The aim here is a mean nearest-neighbour distance of 2.417 Å for WMo3Se2S6 (Imm2), accurate to 0.001 Å, and the setting to vary is the shear strain between [001] and [100]. All runs use r2SCAN+D3(BJ) in VASP. It is worth stating the constraint explicitly: the only settings available for runs are 0, +1.8, +3.6 and +5.4 %.

The first calculation is done at +1.8 %. It gives 2.415 Å. The value is below the target. With a single point the direction is not yet known, so a second run follows at +5.4 %. It gives 2.404 Å. Since the change went the wrong way, the next run goes to the other side, at 0 %, and yields 2.420 Å. Between the neighbouring settings 0 % and +1.8 % the result passes the target of 2.417 Å, yet neither run falls within the tolerance. The best we have is +1.8 %, which gives 2.415 Å. If we interpolate linearly, the target corresponds to about +1.1 %.